## Setting the uniaxial stress of MgSiN2 (I-42d): a search over strain along [001] under uniaxial stress

Calculations with revPBE in SIESTA 5.4.2 determine the strain along [001] under uniaxial stress at which MgSiN2 (I-42d) has a uniaxial stress of -0.329 GPa, to within 0.080 GPa. Runs are available only at -1, -0.5, +0.5 and +1 %.

The first run, at +1 %, gives 0.879 GPa.
The last result was too high. Given that more stretching needs more tensile stress, +0.5 % is chosen next. It yields 0.416 GPa.
From a straight line through the two latest results, the target is expected near -0.30 %. At -0.5 %, the nearest setting available, the result is -0.309 GPa.
This is within tolerance. The search ends.